Finding the pressure that sets the minimum direct gap of Ba3ZrTi2O9 (Pmm2)

We wish to know the pressure at which the minimum direct gap of Ba3ZrTi2O9 (Pmm2) comes to 2.552 eV, give or take 0.005 eV. Calculations with PBE, carried out in GPAW, will settle the question. The settings at which a run can be made are 0, 4, 8 and 16 GPa, and none besides.

At 8 GPa the calculation gives 2.508 eV. The value is below the target. One run alone does not show the direction to move in, so we try 4 GPa next and obtain 2.536 eV. The straight line through the last pair of points crosses the target at about 1.7 GPa, so the next run is at 0 GPa, the nearest setting. It yields 2.563 eV. No available setting meets the tolerance. The target, 2.552 eV, falls between the results at the neighbouring settings 0 GPa and 4 GPa, and the nearer of them is 0 GPa, giving 2.563 eV. Interpolating linearly between the two, we would reach the target at roughly 1.6 GPa.